### Searching over the share of Ti replaced by Zr for a wanted mean nearest-neighbour distance in TiO2 (I4_1/amd)

The target for TiO2 (I4_1/amd) is a mean nearest-neighbour distance of 2.061 Å, within 0.007 Å. The setting to find is the share of Ti replaced by Zr, and PET-OMAD-S calculations in UPET are used for it. The choice is limited to 0, 25, 50, 75 and 100 %. Settings in between can't be run.

A first run at 0 % comes out at 1.926 Å. Too low on the first run, at the edge of the range. Only one direction is left to search. With 50 %, the result is 1.978 Å. The direction is right but the step was too short. Going further, to 100 %, gives 2.062 Å. That matches 2.061 Å within the tolerance, so no more runs are needed.

All runs described above, in the order they were made:

```
share replaced (%)  mean nearest-neighbour distance (Å)
0                                                 1.926
50                                                1.978
100                                               2.062
```